At which strain along [010] under uniaxial stress does AgPtMo2 (Pmm2) reach a mean nearest-neighbour distance of 2.657 Å, within 0.002 Å? We settle this with LDA calculations done in VASP 6.6.1. The available settings are -3.6, -2.4, -1.2 and 0 %, and any answer must come from this list.

Our first calculation was done at 0 %. It gives 2.697 Å.
Our current value was too high. Physics helps here: stretching a crystal usually moves its atoms apart. That fixes the side of the next setting, -2.4 %, and the run there gave 2.675 Å.
A linear estimate from the two most recent runs gives about -4.4 %. The nearest available setting is -3.6 %, which yields 2.657 Å.
That meets the target of 2.657 Å within the tolerance, which ends the search after three runs.